**Matching a required shear modulus within crystals that contain indium**

Among 13 crystals that contain indium, I looked for one with a shear modulus of 34.33 GPa to within 3.00 GPa, running PET-MAD-S 1.6 in UPET 0.3.1 on one candidate after the other. The table lists the mean nearest-neighbour distance for each candidate, as obtained in earlier calculations.

| candidate | structure | mean nearest-neighbour distance (Å) |
|---|---|---|
| AlGa2InSb4 | R3m | 2.68 |
| Ga4In6SbAs3P6 | Pm | 2.50 |
| Al5InAs5P | Pm | 2.45 |
| Cs3RbLi2In2I12 | R3m | 3.16 |
| Al4In2PN5 | P3m1 | 1.95 |
| Sc6AlIn3N10 | Pm | 2.21 |
| Al2InF9 | P-3m1 | 1.82 |
| InCd2SbS4Br2 | Cm | 2.59 |
| In7AsP6 | Cm | 2.56 |
| In4Ag3AuI4N4 | C2 | 2.31 |
| YIn3 | Cu3Au type | 3.26 |
| Y2In5N7 | R-3m | 2.35 |
| Ga5In3P8 | P3m1 | 2.40 |

Among crystals that contain indium, a larger mean nearest-neighbour distance has mostly gone with a lower shear modulus in earlier results, so the next candidate is chosen accordingly.

I started with Y2In5N7 and got a shear modulus of 96.72 GPa.

Too high. The next candidate is Cs3RbLi2In2I12, whose mean nearest-neighbour distance is larger at 3.16 Å, and it gives 6.40 GPa.

Since the value falls short, a candidate with a smaller mean nearest-neighbour distance comes next. That is AlGa2InSb4 (2.68 Å), which gives 25.34 GPa.

Drawing a straight line through the last two results gives a mean nearest-neighbour distance of roughly 2.45 Å. The closest remaining match is Al5InAs5P at 2.45 Å, with a result of 37.57 GPa.

From the last two results, the linear estimate is a mean nearest-neighbour distance of about 2.51 Å. Among those left, Ga4In6SbAs3P6 is nearest with 2.50 Å. It gives 32.26 GPa.

That matches the target within the tolerance, so the search stops with this crystal.